## Search of crystals of two elements for a set value of maximum zone-centre phonon frequency without LO shift

This section records a search among 9 crystals of two elements for one with a maximum zone-centre phonon frequency without LO shift of 116.51 cm⁻¹, with a tolerance of 20.00 cm⁻¹. Candidates are calculated one after another with PBEsol using the unnamed plane-wave code. Each candidate is listed below together with its mean atomic mass, which is already known.

| candidate | mean atomic mass (u) |
|---|---|
| YAu (CsCl type) | 143 |
| CuPd2 (I4/mmm) | 92 |
| WB3 (R-3m) | 54 |
| LuFe2 (cubic Laves) | 96 |
| Al3Au5 (Cmmm) | 133 |
| MgO (R-3m) | 20 |
| Cr2Te3 (R-3) | 97 |
| Mg3Mn (Cu3Au type) | 32 |
| InSn (NiAs type) | 117 |

For crystals of two elements, previous results indicate that the mean atomic mass and the maximum zone-centre phonon frequency without LO shift tend to move in opposite directions, a higher mean atomic mass mostly accompanying a lower maximum zone-centre phonon frequency without LO shift. The next candidate is chosen with this in mind.

1. The first candidate is MgO, with a maximum zone-centre phonon frequency without LO shift of 684.25 cm⁻¹.
2. Since the result exceeds the target, Cr2Te3 is chosen next for its higher mean atomic mass of 97 u. Its value is 231.60 cm⁻¹.
3. The last two results, taken on a straight line, point to a mean atomic mass of about 117 u. Of those still untried, InSn (117 u) lies closest, and it gives 125.65 cm⁻¹.

This is the crystal sought, as its value is close enough to 116.51 cm⁻¹.